## Search among crystals of space group F-43m for a target static permittivity

The static permittivity of 11 crystals of space group F-43m is calculated one candidate at a time, with PBEsol in VASP 6.6.1, until one reaches 8.4 within 1.0.

The minimum direct gap of each candidate, known from earlier calculations, is listed below.

| candidate | minimum direct gap (eV) |
|---|---|
| Mg4SiGeO8 | 3.90 |
| BaNaCeAsO6 | 1.75 |
| HfTiO4 | 4.06 |
| Mg4SiSnO8 | 3.14 |
| Mg4SiPbO8 | 1.77 |
| BaTaSbO6 | 2.58 |
| MgSc4CdO8 | 3.53 |
| CsKSiF6 | 7.15 |
| MgIn4CdO8 | 1.45 |
| MgZnAl4Se8 | 1.67 |
| MgZrInIr | 1.30 |

For crystals of space group F-43m, earlier results link a larger minimum direct gap to a lower static permittivity in most cases. The choice follows this rule.

The first candidate is Mg4SiSnO8, with a static permittivity of 9.5.

Too high. Next is a crystal with a larger minimum direct gap: MgSc4CdO8, at 3.53 eV. It gives 15.7.

MgSc4CdO8 gives a result further from the target, contrary to the rule of thumb. So more than minimum direct gap matters. Since the value lies above the target, I choose a crystal with a larger minimum direct gap. This is HfTiO4 (4.06 eV), which gives 4.9.

Following a linear estimate, the target should lie at a minimum direct gap of about 3.89 eV. No remaining crystal is closer to this than Mg4SiGeO8, at 3.90 eV. Its result is 8.2.

That is close enough to the target, and this crystal is the one looked for.